This section searches 9 films with (110) faces that contain platinum for a crystal with a density of states near the Fermi level of 0.880 states/eV per atom, to within 0.020 states/eV per atom. Each candidate in turn is calculated in the unnamed plane-wave code with r2SCAN. The table that follows lists the mean nearest-neighbour distance of each candidate, taken from earlier calculations.

```
candidate         crystal structure                     film  mean nearest-neighbour distance (Å)
Al2Ni3Pt(110)                     –  12 Å, Pt at the surface                                 2.43
PdPt2(110)                   I4/mmm                    9.8 Å                                 2.74
Al5Ni2PtRu2(110)             P4/mmm                    6.4 Å                                 2.49
YPt2Ge2(110)                 P4/nmm                    6.3 Å                                 2.58
NiPtSi2(110)                 Pmc2_1                    8.8 Å                                 2.30
ScInPdPt(110)                 F-43m                    6.9 Å                                 2.74
Hf2CuPt(110)                 P4/mmm                    7.0 Å                                 2.76
Ta10CoPtMo8(110)                  –   9 Å, Pt at the surface                                 2.68
Li2PtSb(110)                  F-43m                    9.0 Å                                 2.62
```

Previous results for films with (110) faces that contain platinum indicate that a larger mean nearest-neighbour distance mostly comes with a higher density of states near the Fermi level. Candidates are chosen with this in mind.

1. We begin with Li2PtSb(110), which gives 0.272 states/eV per atom.
2. Since the value falls short of the target, the search moves to Hf2CuPt(110), whose mean nearest-neighbour distance of 2.76 Å is larger. Its result is 0.890 states/eV per atom.

Since this falls within the tolerance, the search is complete and this crystal is the answer.